### Finding the pressure at which CaO (rock salt) has a desired volume per atom

The aim was to find the pressure at which CaO (rock salt) attained a volume per atom of 13.5 Å³ within 0.1 Å³. Calculations were performed with CAM-B3LYP in VASP. Only the settings 0, 4, 8 and 12 GPa were available for the calculations.

The first run, at 0 GPa, gave 13.9 Å³.

It is known that pressure lowers the volume per atom. As the current value was too high, 4 GPa was tried next and yielded 13.5 Å³. This value fell within the tolerance, so the search was concluded after two runs.